Calculations with r2SCAN+D3(BJ) in VASP were used to determine at which biaxial strain in the (001) plane the in-plane stress of Al3SbAs2 (Imm2) comes to -1.0 GPa, within 0.2 GPa. Runs are available at -2, -1, +1 and +2 % and at no other settings, which means the setting in question can only be one of these.

The initial run is made at +2 % and gives 2.0 GPa. It is known that more stretching needs more tensile stress. With the current value too high, this pointed the search toward +1 %, and the run there gave 1.0 GPa. Drawing a straight line through the two most recent points puts the target at roughly -1.0 %, and the run at -1 %, the nearest available setting, yields -1.1 GPa. This lies within the tolerance, so the search ends here after three runs.